The question is at which share of S replaced by Se the mean nearest-neighbour distance of PtS (P4_2/m) reaches 2.4602 Å, within 0.0060 Å. I answer it with PET-OMat-S calculations in UPET 0.3.1. The available runs cover 0, 12.5, 50, 75 and 100 %, with nothing in between.

The first run, at 50 %, gives 2.3915 Å. The value is too low. With only one run I cannot tell the direction, so I try 0 % next and get 2.3365 Å. The value gets worse, so the direction is wrong. At 100 %, on the other side, I get 2.4593 Å. That is within the tolerance, and the search stops here.